# Worked example: finding the pressure at which AlIn2N3 (Cmc2_1) reaches a chosen lattice parameter c

Let us find the pressure at which AlIn2N3 (Cmc2_1) reaches a lattice parameter c of 5.396 Å, to within 0.010 Å. We try settings one at a time, calculating each with SIESTA at the PBEsol+D3(BJ) level. Keep in mind that results can be obtained for 0, 5, 10 and 20 GPa only, so those are the settings we can check.

We start at 0 GPa. The result is 5.448 Å. The current value is too high, and pressure usually shortens the lattice parameters. Both together point to 10 GPa as the next setting. Running it gives 5.341 Å. From the last two results, a straight line suggests about 4.9 GPa. So we try 5 GPa, the nearest available setting. The result is 5.390 Å. This meets the target of 5.396 Å within the tolerance, which took three runs in all.